One candidate at a time, PBEsol calculations in VASP 6.6.1 give the cohesive energy of 8 crystals of three elements, until one reaches 4.802 eV/atom within 0.100 eV/atom. These calculations start from structures relaxed with another method, r2SCAN. For all candidates, the mean atomic mass is known beforehand:

```
candidate  structure  mean atomic mass (u)
HgZnTe2        P-4m2                 130.3
Si4GeC5         P3m1                  24.5
TeSeO6           R-3                  37.8
LiGaO2           R3m                  27.2
BaSrO4          Cmmm                  48.2
Be4S3O         P-43m                  18.5
Al3InAs4        Pmm2                  61.9
MgCdTe2        P-3m1                  98.0
```

In crystals of three elements, the cohesive energy is mostly lower when the mean atomic mass is higher, as earlier results show. The search uses this trend to pick candidates. Calculation of Be4S3O comes first and gives 5.045 eV/atom. To lower the result, the search moves to a higher mean atomic mass, choosing LiGaO2 (27.2 u). Its result is 4.748 eV/atom. This crystal meets the target of 4.802 eV/atom, found after two runs.